Selecting by longitudinal speed of sound among crystals that contain manganese

My question here is which of 11 crystals that contain manganese reaches a longitudinal speed of sound of 5.28 km/s, with a tolerance of 0.08 km/s. I answered it by calculating candidates one after another with SevenNet-0 in SevenNet 0.13.0. From earlier calculations, the mean nearest-neighbour distance of each candidate is already known. I list these values in the following table.

```
candidate,mean nearest-neighbour distance (Å)
MnFe3Ni12 (P4/mmm),2.501
MnFeNi5Pt (Immm),2.539
Nb2Mn3Mo (R-3m),2.621
Mn2PdPt (Pmmm),2.707
MnSiO3 (R-3),1.851
MnGaNiRh (Pmmm),2.610
MnBiS2Cl (C2/m),2.590
EuScMn4P4 (P2/m),2.369
Mn2Fe3Ni4Pd (P4mm),2.480
Zr2NbMn8Al (P3m1),2.506
La2Ti3MnO10 (I-4m2),1.998
```

My choice is guided by earlier results for crystals that contain manganese, in which those with a larger mean nearest-neighbour distance mostly show a lower longitudinal speed of sound.

The first candidate is Mn2Fe3Ni4Pd, with a longitudinal speed of sound of 4.94 km/s. Too low. The next choice is therefore La2Ti3MnO10, with a smaller mean nearest-neighbour distance of 1.998 Å. Its result is 6.37 km/s. A linear estimate from the last two results places the target near a mean nearest-neighbour distance of 2.365 Å. The closest remaining candidate is EuScMn4P4 (2.369 Å), which gives 5.30 km/s. I stop here, since this crystal meets the target of 5.28 km/s.